Biaxial strain in the (010) plane needed for a given strain normal to the plane in Nb2WMoS8 (Pmm2)

At which biaxial strain in the (010) plane does Nb2WMoS8 (Pmm2) reach a strain normal to the plane of -0.3 %, within 0.1 %? Runs with PBE+D3(BJ) in the unnamed plane-wave code answer this. Only -2, -1, +1 and +2 % are open for calculation.

First run at -2 % gives 0.5 %. Current result: too high. Because a crystal that is stretched in a plane usually gets thinner across it, +1 % is the setting to try next. The run gives -0.3 %. This is within tolerance of the target, so the search ends.